Goal: the biaxial strain in the (001) plane where GeO2 (rutile)'s in-plane stress comes to -3.75 GPa, within 0.40 GPa. Calculations are done with PBEsol in VASP 6.6.1. Runs are possible only at -1, -0.5, +0.5 and +1 %.

The first run is at +1 %. It gives 3.39 GPa. So far the value is too high. Since more stretching needs more tensile stress, we move to +0.5 %. The result is 1.75 GPa. A straight line through the last two runs reaches the target at about -1.18 %. The nearest available setting is -1 %. It gives -3.84 GPa. The result is close enough to -3.75 GPa. The search ends after three runs.